Calculations with AM05+U in VASP, done one candidate at a time, are used to find which of 11 crystals that contain zinc has an effective electron mass of 0.256 mₑ within 0.010 mₑ. From earlier calculations, the minimum direct gap of every candidate is already known:

```
candidate           minimum direct gap (eV)
Zn2Cd2SeS3 (P3m1)                     1.436
Zn3HgSe2S2 (P3m1)                     0.939
ZnSe (zinc blende)                    1.891
Zn2Pb2SeS3 (P3m1)                     1.201
Mg2Zn2SeS3 (P3m1)                     2.264
ZnSiO3 (Amm2)                         3.535
Mg2ZnO3 (P-3m1)                       3.727
Zn3CdSe2S2 (P3m1)                     1.590
MgZnO2 (P4/mmm)                       3.263
ZnSnO3 (Amm2)                         0.798
Zn2Hg2SeS3 (P3m1)                     0.399
```

Among crystals that contain zinc, a larger minimum direct gap has mostly gone with a larger effective electron mass in earlier results, and the search uses this to choose.

The search opens with Zn2Cd2SeS3, whose effective electron mass comes out as 0.149 mₑ. The value is below the target. A candidate with a larger minimum direct gap, Mg2Zn2SeS3 at 2.264 eV, gives 0.209 mₑ. Linear estimate: a minimum direct gap near 2.913 eV. The closest remaining candidate is MgZnO2, at 3.263 eV, with a result of 0.258 mₑ. The search ends here, since this crystal meets the target of 0.256 mₑ.